The biaxial strain in the (001) plane at which CsRbLi4Cl6 (C2/m) reaches a chosen density

The question is which biaxial strain in the (001) plane gives CsRbLi4Cl6 (C2/m) a density of 2.632 g/cm³, to within 0.004 g/cm³, and it is answered by PBE calculations in VASP 6.6.1. Calculations are available only at -1, -0.5, 0, +0.5 and +1 %, so the answer has to be chosen from among these settings.

The search opens with a run at 0 %, which gives 2.589 g/cm³.

The result up to now is too low. It is known that stretching a crystal usually lowers its density, so the setting should be changed in that sense, and we therefore try -1 %, obtaining 2.630 g/cm³.

The result agrees with 2.632 g/cm³ to within the tolerance, and no further runs are needed.